Which of 10 crystals of space group P1 has a band gap of 1.432 eV, within 0.100 eV? Calculations with LDA in CP2K, one candidate at a time, can find out. Structural relaxation was done beforehand, with r2SCAN.

Already on hand for all candidates is the mean atomic mass, given below.

```
candidate       mean atomic mass (u)
Si6Ge3Sn3N16                    34.5
Cs4GeSnI7Cl5                    99.4
Ga6In6Sb9AsP2                   97.5
Ga6In6Sb9As2P                   99.3
InCuSeS                         72.3
ZnCu2GeTe2Se2                   84.8
Al5Ga3N8                        28.5
ZrZn4SiGeSnN8                   42.8
Zr2Zn4SiGeN8                    41.0
Cd2Cu4Si2Te7Se                  94.2
```

Previous results offer a hint for crystals of space group P1: where the mean atomic mass is higher, the band gap is mostly smaller. Starting with InCuSeS, the calculation gives 0.000 eV. Since the value is below the target, Zr2Zn4SiGeN8 follows, its mean atomic mass of 41.0 u being lower. It returns 2.309 eV. Since the value is above the target, ZrZn4SiGeSnN8 follows, its mean atomic mass of 42.8 u being higher. It returns 1.919 eV. In the end, no crystal turned up. Between 42.8 u and 72.3 u is where the mean atomic mass of the sought crystal ought to fall, according to both the rule behind the search and the values obtained so far, but every candidate not yet tried lies outside that band. The best near miss was ZrZn4SiGeSnN8, at 1.919 eV.